The target is a lattice parameter a of 3.928 Å for Co5Ni3SiGe3 (P3m1), within 0.003 Å, and the setting to find is the pressure. The runs used PBEsol in VASP 6.6.1. Runs are possible only at 0, 4, 8 and 12 GPa.

Starting at 8 GPa gives 3.891 Å. The value so far is too low. Since pressure usually shortens the lattice parameters, the next run was 0 GPa, which gave 3.928 Å. The result is within the tolerance. The search is finished after two runs.